We search for the share of Ni replaced by Pd that brings the lattice parameter b of In2Ni4CuAg (Pm) to 4.4350 Å ± 0.0100 Å, using r2SCAN in the unnamed code. Runs are restricted to 0, 37.5, 62.5, 75 and 100 %, with no intermediate settings possible.

Starting from 0 % gives 4.3246 Å. Since the first run, at the extreme setting, came out too low, the search can only move in one direction. 62.5 % comes next and gives 4.5017 Å.

The last two runs, joined by a straight line, point to about 39 %. At 37.5 %, the nearest setting available, the result is 4.4285 Å. With the result this close to 4.4350 Å, within the tolerance, no further runs are needed. The search took three runs.